We search 9 crystals of two elements for a shortest interatomic distance of 2.228 Å, within 0.020 Å, and calculate the shortest interatomic distance for one candidate at a time with r2SCAN+rVV10 in the unnamed code. The table below lists the known mean atomic mass of each candidate.

```
candidate,structure,mean atomic mass (u)
CrI3,BiI3 type,108
CoBr2,CdI2 type,73
NiTe2,CdI2 type,105
InSe,P6_3/mmc,97
MoSe2,2H-MoS2 type,85
CuI,P-3m1,95
BeI2,CdI2 type,88
SnO,litharge,67
SnO,P4/nmm,67
```

To choose the next candidate, I rely on earlier results for crystals of two elements: those with a higher mean atomic mass mostly have a larger shortest interatomic distance.

For the first candidate, NiTe2, we obtain 2.575 Å.

To bring the result down, we look for a crystal with a lower mean atomic mass. CoBr2, at 73 u, gives 2.578 Å.

With CoBr2, the result moves the wrong way, contrary to the rule of thumb. This shows that more than the mean atomic mass matters, so we keep searching. Since the last value is too high, the next candidate is SnO (litharge), with a lower mean atomic mass of 67 u. We obtain 2.216 Å.

The result falls within the tolerance, so this is the crystal the search is after.